A target volume per atom among crystals that contain zinc

Target: a volume per atom of 10.76 Å³, within 0.40 Å³, among 10 crystals that contain zinc. Each candidate is calculated in turn using PET-OMat-S in UPET. The candidates are listed below with their mean atomic mass, which is already known.

| candidate | structure | mean atomic mass (u) |
|---|---|---|
| ZnAlPdPt5 | I2_12_12_1 | 146.77 |
| TiZnCu2Se2S2 | Fmm2 | 57.80 |
| ZnF2 | fluorite | 34.46 |
| MgZnCd2Se4 | I-4 | 78.80 |
| Zn3GaNi3Pb | Amm2 | 81.14 |
| Zn2CdO3 | Cm | 48.53 |
| Zn4SiSnO8 | F-43m | 38.31 |
| ZnSiO3 | R3c | 28.29 |
| Rb2MgZnH6 | Fm-3m | 26.67 |
| Mg6Zn2GaN | P4/mmm | 36.03 |

Earlier results for crystals that contain zinc show that those with a higher mean atomic mass mostly have a larger volume per atom, which guides the choice.

Candidate one is ZnSiO3: 8.69 Å³. The last result is too low, so a crystal with a higher mean atomic mass comes next: Zn4SiSnO8, at 38.31 u. It gives 11.10 Å³. That matches the target of 10.76 Å³ within the tolerance, so this is the crystal looked for, found after two runs.